This page records a search among 10 crystals that contain silver for a density of 7.3 g/cm³, within 0.2 g/cm³. Each candidate is calculated in turn with PBEsol in Quantum ESPRESSO. The mean atomic mass is already known for each candidate and is listed below.

| candidate | structure | mean atomic mass (u) |
|---|---|---|
| InAg2Au | P-6m2 | 131.9 |
| CuAg7 | Fm-3m | 102.3 |
| AgP2HO6 | R32 | 26.7 |
| Mn3Zn4Ag | Cmmm | 66.8 |
| AlCd2AgTe4 | I-42m | 108.8 |
| Ag6SbAsO8 | P23 | 60.7 |
| NaNb2AgO6 | R3 | 41.3 |
| KAgH2O2 | Pm | 30.2 |
| CsK3Ti2Ag4Te8 | Amm2 | 99.9 |
| AgPd2Sn | F-43m | 109.9 |

Among crystals that contain silver, a higher mean atomic mass has mostly been found together with a higher density in earlier results. The choice of the next candidate was guided by this. The first candidate is CuAg7, for which 10.6 g/cm³ is obtained. Since the value is too high, a lower mean atomic mass is looked for. Ag6SbAsO8 (60.7 u) is chosen and gives 6.9 g/cm³. The linear estimate from the last two results is a mean atomic mass of about 65.2 u. The remaining candidate nearest to that is Mn3Zn4Ag, at 66.8 u, and it gave 8.2 g/cm³. Search outcome: no match. According to the guiding rule and the values computed so far, the wanted crystal should have a mean atomic mass in the range 60.7 u to 66.8 u. No candidate left untested falls within this range. The closest value, 6.9 g/cm³, was given by Ag6SbAsO8.